Calculations with LDA (VWN) in FLEUR MaX-R8.1 are used to search 10 crystals that contain barium for one whose effective electron mass comes to 0.209 mₑ, allowing a deviation of 0.010 mₑ, with one candidate calculated at a time. The calculations start from crystal structures that had already been relaxed with PBEsol. As a starting point, the table below collects the band gap of each candidate, as obtained in earlier calculations.

\begin{tabular}{lrr}
\hline
candidate & structure & band gap (eV) \\
\hline
BaTiO3 & P4mm & 1.79 \\
BaCuSF & P4/nmm & 1.46 \\
BaAlGeH & P3m1 & 0.66 \\
BaMg2Sb2 & P-3m1 & 0.83 \\
BaO2 & I4/mmm & 2.05 \\
Ba2ZrPbO6 & P4/mmm & 0.55 \\
BaF2 & fluorite & 6.58 \\
Ba2ZrPbO6 & I4/m & 2.15 \\
BaTiO3 & cubic perovskite & 1.76 \\
Ba2BiAsO6 & Fm-3m & 1.48 \\
\hline
\end{tabular}

Among crystals that contain barium, a larger band gap has mostly gone together with a larger effective electron mass in earlier results, which provides a guide for the search.

Starting with BaCuSF, the calculation gives an effective electron mass of 0.488 mₑ. The result lies above the target, so the next candidate should have a smaller band gap. This is Ba2ZrPbO6 (P4/mmm), whose band gap is 0.55 eV, and it yields 0.206 mₑ. This crystal thus meets the target of 0.209 mₑ, which concludes the search.